# Selecting from films that contain tin by band gap

The search covers 12 films that contain tin. Sought: a band gap of 2.384 eV within 0.100 eV, calculated with PBEsol in VASP 6.6.1, one candidate per run. Earlier calculations give the following mean nearest-neighbour distance for the candidates.

| candidate | crystal structure | film | mean nearest-neighbour distance (Å) |
|---|---|---|---|
| AuSnBi(11-20) | P3m1 | 8.4 Å | 2.782 |
| Cu2AuSn(001) | Cmcm | 4.4 Å | 2.635 |
| ZnSi2SnO6(001) | C2/c | 5.1 Å | 1.695 |
| HfSnO4(001) | P2_1/c | 8.0 Å | 2.002 |
| ZnNiSn2(11-20) | P-3m1 | 6.2 Å | 2.532 |
| GeSnO4(100) | P-42_1m | 4.6 Å | 1.810 |
| SnO2(100) | Pbcn | 9.5 Å | 2.019 |
| Sn3Te2Se(10-10) | P-3m1 | 7.6 Å | 2.878 |
| SnPb4Te4Se(11-20) | R3m | 4.5 Å | 2.936 |
| SnSiO4(100) | Pmn2_1 | 7.4 Å | 1.825 |
| Ca2ZrSnS6(010) | P2_1/c | 14.0 Å | 2.528 |
| GeSn2Te2Se(11-20) | P3m1 | 8.5 Å | 2.775 |

For films that contain tin, mean nearest-neighbour distance and band gap have mostly moved in opposite directions in earlier results: a larger mean nearest-neighbour distance, a smaller band gap. Candidates are picked accordingly. For SnPb4Te4Se(11-20), calculated first, the result is 1.045 eV. Since the value is below the target, Ca2ZrSnS6(010) follows, with its smaller mean nearest-neighbour distance of 2.528 Å. It gives 0.912 eV. Ca2ZrSnS6(010) does not follow the rule of thumb: its result is further from the target. Other factors besides the mean nearest-neighbour distance play a part. Being below the target, this result points to a crystal with a smaller mean nearest-neighbour distance. HfSnO4(001), whose mean nearest-neighbour distance is 2.002 Å, gives 2.340 eV. The target was 2.384 eV, and this crystal meets it. Search stopped after three runs.